The aim is to find, among 9 crystals with the rock-salt structure, a crystal whose volume per atom is 9.4 Å³ to within 1.0 Å³. The volume per atom was computed with RPBE in the unnamed code, one candidate at a time.

The mean atomic mass of every candidate is known in advance and is listed below.

\begin{tabular}{lr}
\hline
candidate & mean atomic mass (u) \\
\hline
AlN & 20 \\
PbTe & 167 \\
SrO & 52 \\
SnTe & 123 \\
BaO & 77 \\
MgO & 20 \\
CaO & 28 \\
TaC & 96 \\
BaS & 85 \\
\hline
\end{tabular}

The choice is guided by earlier results for crystals with the rock-salt structure: those with a higher mean atomic mass mostly also have a larger volume per atom.

1. A first calculation for TaC gives 11.3 Å³.
2. The value lies above the target. A crystal with a lower mean atomic mass is therefore next: BaS, whose mean atomic mass is 85 u. It gives 34.5 Å³.
3. The rule of thumb fails for BaS, whose result lies further from the target. The mean atomic mass alone does not determine the outcome, so we proceed with further candidates. Since the result is too high, we moved to a lower mean atomic mass and calculated AlN (20 u), obtaining 8.6 Å³.

This crystal is the one we were looking for, and the search ends here.